## Candidates with a given density from crystals that contain oxygen

This section looks for a crystal among 10 crystals that contain oxygen whose density is 6.67 g/cm³, within 0.10 g/cm³. Candidates are calculated one after another with MACE-MPA-0+D3(BJ) in MACE. Below, each candidate is shown with its mean atomic mass, which is available in advance.

| candidate | structure | mean atomic mass (u) |
|---|---|---|
| CaTaVO6 | F-43m | 40.9 |
| NaNbO3 | C2/c | 32.8 |
| Ca2SiO4 | I4/mmm | 24.6 |
| As2O3 | P2_1/c | 39.6 |
| AuAsO4 | C2/c | 56.0 |
| YPO4 | I4_1/amd | 30.6 |
| SiO2 | C2 | 20.0 |
| MgHf2O5 | Cmcm | 57.7 |
| Sr2Ta2O7 | Fd-3m | 59.0 |
| Cd3Se3O10 | P2_1 | 45.9 |

For crystals that contain oxygen, earlier results suggest that the density is mostly higher where the mean atomic mass is higher. Candidates are chosen with this in mind. For Ca2SiO4, the first candidate, the result is 3.83 g/cm³. That is too low, so a crystal with a higher mean atomic mass comes next: Cd3Se3O10, with 45.9 u. It gives 5.23 g/cm³. Since the value is below the target, a candidate with a higher mean atomic mass is chosen: MgHf2O5, at 57.7 u. Its result is 7.19 g/cm³. The last two results, joined by a straight line, point to a mean atomic mass near 54.6 u. Next is AuAsO4, whose mean atomic mass of 56.0 u is the closest remaining. The result is 5.89 g/cm³. After four runs, the search ends without a match. Judging from the computed results and the search rule, the mean atomic mass of the wanted crystal is expected to lie between 56.0 u and 57.7 u. No remaining candidate has a mean atomic mass in that interval. The closest result was that of MgHf2O5, with 7.19 g/cm³.